## Determination of the biaxial strain in the (0001) plane that yields a prescribed density in Ta3NbCo8 (R3m)

Calculations with PBE in VASP 6.6.1 are used to find the biaxial strain in the (0001) plane for which Ta3NbCo8 (R3m) attains a density of 12.10 g/cm³, to within 0.03 g/cm³. The settings considered here are restricted to -1.5, 0, +1.5 and +3 %.

At +1.5 %, a value of 11.88 g/cm³ is obtained. It is known that stretching a crystal usually lowers its density. With the current value too low, the calculation was therefore repeated at 0 %, which yielded 12.12 g/cm³. The result is therefore sufficiently close to the target of 12.10 g/cm³, and no further runs were needed.